We search 12 crystals of space group Pm for one with a band gap of 1.66 eV, within 0.07 eV. Each candidate is calculated separately with PBEsol+D3(BJ) in GPAW 26.7.0. All crystal structures had been relaxed with PBEsol before these calculations. The mean atomic mass of each candidate is already known:

<table>
<tr><th>candidate</th><th>mean atomic mass (u)</th></tr>
<tr><td>Al3InAs3P</td><td>56.4</td></tr>
<tr><td>Al2Ga2SbAs3</td><td>67.5</td></tr>
<tr><td>Zn2Hg4Te3Se3</td><td>129.4</td></tr>
<tr><td>Ga4SeS3</td><td>56.8</td></tr>
<tr><td>MgZn2CdO4</td><td>41.4</td></tr>
<tr><td>Ga2SbN</td><td>68.8</td></tr>
<tr><td>Al4SeS3</td><td>35.4</td></tr>
<tr><td>Mg3Zn4CdO8</td><td>35.9</td></tr>
<tr><td>Al2GaInN4</td><td>36.8</td></tr>
<tr><td>Al3GaAs3P</td><td>50.8</td></tr>
<tr><td>MgZn8CdSe10</td><td>72.5</td></tr>
<tr><td>Al3BN4</td><td>18.5</td></tr>
</table>

Earlier results for crystals of space group Pm show that a higher mean atomic mass mostly goes with a smaller band gap. This guides the choice.

For Mg3Zn4CdO8, the first candidate, the band gap is 0.86 eV.

Below target. Al3BN4 has a lower mean atomic mass, 18.5 u, and gives 3.86 eV.

A straight line through the last two results puts the target at a mean atomic mass of about 31.3 u. Of the remaining crystals, Al4SeS3 comes nearest (35.4 u). It gives 1.65 eV.

That matches 1.66 eV. The search ends after three runs.